Among 12 crystals of space group Amm2, a crystal with an effective electron mass of 0.899 mₑ, within 0.030 mₑ, is sought. Calculations with r2SCAN in VASP 6.6.1 are carried out for one candidate after another. The geometries were taken from an earlier relaxation with PBE. Values of the band gap from earlier calculations are given below for all candidates.

| candidate | band gap (eV) |
|---|---|
| Sc3BiSe2O4 | 1.3 |
| Cd2Hg2SeS3 | 0.3 |
| GeSnO3 | 1.5 |
| Zn3CdTe4 | 1.3 |
| NbSb2AsO10 | 1.7 |
| Zn3CdS4 | 2.1 |
| KZr2AlO6 | 3.6 |
| Zn3CdO4 | 0.6 |
| Zn3CdSe4 | 1.4 |
| Sr2TiSnO6 | 3.0 |
| Ta3NbO10 | 3.0 |
| MgTa2SnO8 | 2.6 |

In the earlier results for crystals of space group Amm2, the effective electron mass was mostly larger for crystals whose band gap is larger. This trend guided the order in which candidates were examined.

Sc3BiSe2O4 is calculated first. An effective electron mass of 0.777 mₑ is obtained. Since the value is too low, a candidate with a larger band gap is chosen. NbSb2AsO10 (1.7 eV) gives 0.482 mₑ. For NbSb2AsO10, the value moves away from the target, which shows that the band gap is not the only factor. The search is continued nonetheless. A crystal with a larger band gap is required, as the last value is too low. Ta3NbO10, whose band gap is 3.0 eV, yields 0.905 mₑ. The target 0.899 mₑ is thereby met, so this crystal was taken as the one looked for.